Calculations with PBEsol, performed in SIESTA, are used to locate the pressure at which Al (fcc) has a volume per atom of 15.8 Å³, within 0.1 Å³. Calculations are available only at the following settings: 0, 2.5, 5 and 10 GPa.

The first run, at 0 GPa, gives 16.3 Å³. It is well established that pressure lowers the volume per atom. As the current result was too high, the setting 5 GPa was the sensible next choice, and it returned 15.4 Å³. A straight line through the last two runs reaches the target at about 2.8 GPa. The nearest available setting is 2.5 GPa, which gives 15.8 Å³. That is close enough to the target of 15.8 Å³, so the search stops after three runs.